## Searching films with (100) faces for a target band gap

The aim is to find, among 11 films with (100) faces, one with a band gap of 1.22 eV, within 0.09 eV. Candidates are calculated one by one with PBE in GPAW. From earlier calculations, the candidates have the following mean nearest-neighbour distances:

```json
[
  {"candidate": "CaPbB4C4(100)", "crystal structure": "I422", "film": "8.1 Å", "mean nearest-neighbour distance (Å)": 1.72},
  {"candidate": "HfNF(100)", "crystal structure": "Pmn2_1", "film": "5.0 Å", "mean nearest-neighbour distance (Å)": 2.00},
  {"candidate": "NiPdGe2(100)", "crystal structure": "Pmn2_1", "film": "8.8 Å", "mean nearest-neighbour distance (Å)": 2.40},
  {"candidate": "HfGeO4(100)", "crystal structure": "Cmmm", "film": "6.6 Å", "mean nearest-neighbour distance (Å)": 1.91},
  {"candidate": "ScAlN2(100)", "crystal structure": "C2/m", "film": "6.6 Å", "mean nearest-neighbour distance (Å)": 2.09},
  {"candidate": "TiBrCl(100)", "crystal structure": "P4/nmm", "film": "6.9 Å", "mean nearest-neighbour distance (Å)": 2.62},
  {"candidate": "PdIrGe(100)", "crystal structure": "P4/nmm", "film": "5.8 Å", "mean nearest-neighbour distance (Å)": 2.48},
  {"candidate": "ZrTe(100)", "crystal structure": "Pnma", "film": "3.7 Å", "mean nearest-neighbour distance (Å)": 2.89},
  {"candidate": "SiGeN2O(100)", "crystal structure": "P2_1", "film": "9.7 Å", "mean nearest-neighbour distance (Å)": 1.70},
  {"candidate": "LaPt2SiGe(100)", "crystal structure": "P4/nmm", "film": "4.4 Å", "mean nearest-neighbour distance (Å)": 2.56},
  {"candidate": "NbAs2(100)", "crystal structure": "C2/m", "film": "12.3 Å", "mean nearest-neighbour distance (Å)": 2.64}
]
```

For films with (100) faces, earlier results show mean nearest-neighbour distance and band gap mostly moving in opposite directions. A larger mean nearest-neighbour distance therefore points to a smaller band gap.

1. First calculated is SiGeN2O(100): 2.70 eV.
2. A larger mean nearest-neighbour distance should lower the result, so NiPdGe2(100) (2.40 Å) follows and gives 0.00 eV.
3. A linear estimate gives a mean nearest-neighbour distance of about 2.08 Å for the target. Among those left, ScAlN2(100) with 2.09 Å is closest, and its value is 1.26 eV.

With this result, the crystal sought is found after three runs.